I look for a surface energy of 2.15 J/m², within 0.08 J/m², among 14 films that contain gallium. The calculations are done with PBEsol in Quantum ESPRESSO 7.5, one crystal at a time.

The table below lists the mean nearest-neighbour distance of every candidate, taken from earlier calculations.

| candidate | crystal structure | film | mean nearest-neighbour distance (Å) |
|---|---|---|---|
| GaAlN2(110) | P4/mmm | 6.2 Å | 2.041 |
| Sc4GaN5(110) | C2/m | 5.9 Å | 1.995 |
| Li2GaRh(110) | F-43m | 6.3 Å | 2.486 |
| Ga4InP5(11-20) | R3m | 5.9 Å | 2.356 |
| GaIn2SbAs2(11-20) | P3m1 | 6.5 Å | 2.579 |
| Ga3AsP2(11-20) | P3m1 | 3.9 Å | 2.311 |
| GaP(11-20) | wurtzite | 5.7 Å | 2.327 |
| BaLiGaP2(100) | I-4m2 | 6.0 Å | 2.532 |
| Ga2AsN(11-20) | P3m1 | 5.4 Å | 2.036 |
| AlGaIn2N4(11-20) | R3m | 8.3 Å | 1.957 |
| GaAu(100) | Pnma | 9.1 Å | 2.579 |
| GaBiO3(11-20) | R3c | 8.3 Å | 1.933 |
| GaPN2O(010) | Cm | 17.6 Å | 1.645 |
| Al2GaN3(100) | Cmc2_1 | 4.7 Å | 1.833 |

Within films that contain gallium, earlier results point to a trend: the mean nearest-neighbour distance and the surface energy mostly move in opposite directions. I choose the next candidate with this in mind.

For GaAu(100), the first candidate, I find 1.03 J/m². The result is too low. The next candidate should have a smaller mean nearest-neighbour distance, so I take GaAlN2(110), with 2.041 Å, and obtain 1.24 J/m². The value falls short, so I look for a smaller mean nearest-neighbour distance and pick GaPN2O(010), at 1.645 Å. Its result is 2.15 J/m². This is close enough to the target of 2.15 J/m², so I stop here with this crystal after three runs.